Among 10 crystals of space group P-3m1, one with a basal-plane thermal expansion coefficient at 300 K of 10.77 ×10⁻⁶/K within 1.00 ×10⁻⁶/K is the goal. We compute the basal-plane thermal expansion coefficient at 300 K candidate by candidate with PBEsol in Quantum ESPRESSO. The table below collects the shear modulus of every candidate, taken from earlier calculations.

```json
[
  {"candidate": "ScIn2N3", "shear modulus (GPa)": 110},
  {"candidate": "BaCd2P2", "shear modulus (GPa)": 35},
  {"candidate": "Sc2AlN3", "shear modulus (GPa)": 160},
  {"candidate": "AlIn2N3", "shear modulus (GPa)": 117},
  {"candidate": "YSc2N3", "shear modulus (GPa)": 147},
  {"candidate": "Cs2PdC2", "shear modulus (GPa)": 13},
  {"candidate": "CaAl2Si2", "shear modulus (GPa)": 41},
  {"candidate": "SrAl2Si2", "shear modulus (GPa)": 39},
  {"candidate": "Y2O3", "shear modulus (GPa)": 51},
  {"candidate": "Rb2PdC2", "shear modulus (GPa)": 15}
]
```

For crystals of space group P-3m1, earlier results link a higher shear modulus to a smaller basal-plane thermal expansion coefficient at 300 K in most cases, and the search relies on this link.

The search starts with Y2O3, whose basal-plane thermal expansion coefficient at 300 K comes out at 9.45 ×10⁻⁶/K.

The result falls short of the target. We turn to a crystal with a lower shear modulus, CaAl2Si2 with 41 GPa, and obtain 8.64 ×10⁻⁶/K.

The result for CaAl2Si2 moves away from the target, against the rule of thumb, so the shear modulus is not all that matters. The search goes on. To raise the result, the next candidate is BaCd2P2, whose shear modulus of 35 GPa is lower. It gives 11.03 ×10⁻⁶/K.

With this result, the search has found the crystal it looks for.